Which of the films with (11-20) faces that contain tin has the electron affinity we want

Take 9 films with (11-20) faces that contain tin. We're looking for an electron affinity of 2.50 eV, to within 0.04 eV. We compute one candidate at a time, with HSE06 in VASP. We didn't relax the structures in this step. They'd been relaxed with PBE before. Each candidate has a known band gap from earlier calculations. They are listed below.

| candidate | crystal structure | film | band gap (eV) |
|---|---|---|---|
| Si3Sn(11-20) | P3m1 | 4.1 Å, H-capped | 3.41 |
| SnPbTeS(11-20) | R3m | 8.8 Å | 1.45 |
| Sn2SbCl(11-20) | R-3m | 4.5 Å | 0.95 |
| GeSn2Te2Se(11-20) | P3m1 | 6.5 Å | 0.91 |
| BeSnAs2(11-20) | R3m | 4.0 Å | 1.44 |
| GeSnTeSe(11-20) | R3m | 8.5 Å | 1.17 |
| SiGe4Sn(11-20) | P3m1 | 8.3 Å, H-capped | 1.53 |
| Mg2Sn2As3P(11-20) | – | 9 Å, P at the surface | 1.16 |
| Mg2Sn2BiAs3(11-20) | – | 9 Å, Bi at the surface | 0.80 |

Here is a useful trend. Among films with (11-20) faces that contain tin, when the band gap is larger, the electron affinity is mostly smaller. Earlier results show this. We follow it.

Let's begin with SnPbTeS(11-20). We get 3.44 eV. Too high. So next we want a larger band gap. That's Si3Sn(11-20), at 3.41 eV. It gives 2.53 eV. That is close enough to 2.50 eV. We are done after two runs.